At which pressure does Ga4As3P (P3m1) attain a minimum direct gap of 1.51 eV within 0.01 eV? I address this question with TASK in GPAW 26.7.0. The structures used here had been relaxed beforehand with PBE, a different method. Calculations were feasible at 0, 1.5, 3, 4.5 and 6 GPa and at no other setting.

A first calculation at 4.5 GPa results in 1.70 eV. Since the result is too high and one run does not indicate the direction, I add a run at 1.5 GPa, which gives 1.58 eV. From a linear estimate based on the last two runs, I expect the target near −0.3 GPa. I run the closest available setting, 0 GPa, and obtain 1.51 eV. This is close enough to 1.51 eV to meet the tolerance, and I stopped there.